# Setting the density of AuO2 (Cmcm): a search over biaxial strain in the (001) plane

Search over biaxial strain in the (001) plane for AuO2 (Cmcm). Goal: density 9.20 g/cm³ ± 0.03 g/cm³. Each run uses PBE+D3(BJ) in Quantum ESPRESSO. The available settings are limited to -1.5, 0, +1.5 and +3 %.

Run 1 at +3 % yields 8.85 g/cm³.

Stretching a crystal usually lowers its density. With the value too low, the next run uses 0 % and gives 9.11 g/cm³.

The last two runs, joined by a straight line, put the target near -1.0 %. The run at -1.5 %, the closest setting available, gives 9.27 g/cm³.

No setting meets the tolerance. The target 9.20 g/cm³ lies between the results of the neighbouring settings -1.5 % and 0 %, but neither is close enough. The closest is -1.5 %, at 9.27 g/cm³. Linear interpolation between the two reaches the target at about -0.8 %.